In this exercise, the ionisation energy of 12 films with (100) faces is calculated one candidate at a time, using PBE in SIESTA 5.4.2, until one comes within 0.1 eV of 2.7 eV. Earlier calculations have already provided the band gap for all the candidates, which are listed here.

| candidate | crystal structure | film | band gap (eV) |
|---|---|---|---|
| CsNa2BO3(100) | Pmmn | 14.7 Å | 2.112 |
| Pb2SeS(100) | Pmmn | 8.6 Å | 1.273 |
| Ga2Te5(100) | I4/m | 7.9 Å | 1.169 |
| LiBeAs(100) | P4/nmm | 9.4 Å | 1.070 |
| WO3(100) | P4/ncc | 5.3 Å | 2.608 |
| Nb2S5(100) | C2 | 15.6 Å | 0.666 |
| LiAg3Cl4(100) | C2/m | 12.8 Å | 1.936 |
| AlB2N3(100) | I-4m2 | 8.2 Å | 1.617 |
| HfTiO4(100) | Pmma | 7.8 Å | 2.349 |
| MgZnO2(100) | Ama2 | 4.9 Å | 1.971 |
| Si3Ge(100) | P2/m | 12.8 Å, H-capped | 0.884 |
| KLaPdO3(100) | C2/m | 19.6 Å | 0.284 |

In earlier results for films with (100) faces, crystals with a larger band gap have usually had a higher ionisation energy. The search makes use of this trend.

For MgZnO2(100), the first candidate, the calculated ionisation energy is 5.2 eV. Too high. A smaller band gap should help, so Nb2S5(100) is next, with a band gap of 0.666 eV. It gives 6.1 eV. The result for Nb2S5(100) moved away from the target, against the rule of thumb, so the band gap is not all that matters. The search continues. To bring the value down, we pick a crystal with a smaller band gap: KLaPdO3(100), at 0.284 eV. This gives 2.7 eV. This crystal meets the requirement, so no further candidates need to be checked.